We wish to determine the volume per atom that brings the pressure of B (bcc) to -7.8 GPa, to within 2.0 GPa. The calculations are made in VASP 6.6.1 with r2SCAN. In the present case, a calculation can be run at 5.56, 5.802, 6.035, 6.043, 6.144, 6.285, 6.527 and 6.769 Å³ only.

Our starting point is 6.769 Å³, which gives -20.6 GPa. The value so far is too low. We know that a smaller volume means a higher pressure, so the next setting to try is 6.043 Å³. It gives -0.3 GPa. If we draw a straight line through the last two runs, it meets the target at roughly 6.311 Å³. We therefore take the nearest available setting, 6.285 Å³, and obtain -8.9 GPa. The value agrees with the target of -7.8 GPa within the tolerance, which concludes the search after three runs.